Using MACE-MPA-0 in MACE, I looked for the biaxial strain in the (11-20) plane at which the volume per atom of Nb2AlC (P6_3/mmc) equals 14.31 Å³ to within 0.03 Å³. Only the following settings could be computed: -3, -2, -1 and 0 %.

I started at 0 % and got 14.79 Å³.

So far the value was too high. It is well established that stretching a crystal usually gives it more volume, so the next setting to try was −1 %, and it gave 14.61 Å³.

Drawing a straight line through the last two results, I expect the target near −2.7 %. I ran the closest available setting, −3 %, and got 14.29 Å³.

That is close enough to the target of 14.31 Å³, so the search ends after three runs.